# Determination of the biaxial strain in the (001) plane at which CoNi2PdSi4 (Pm) attains a specified mean nearest-neighbour distance

Which biaxial strain in the (001) plane gives CoNi2PdSi4 (Pm) a mean nearest-neighbour distance of 2.302 Å, to a tolerance of 0.002 Å? Runs with PBEsol in SIESTA 5.4.2 settle the question. The settings open to calculation are restricted to -3, -1.5, 0, +1.5 and +3 %.

The initial run is made at 0 % and gives 2.293 Å.

The value so far is too low. Since stretching a crystal usually moves its atoms apart, the next setting is +1.5 %, which gives 2.301 Å. The result meets the target within the tolerance, and the search stops here, after two runs.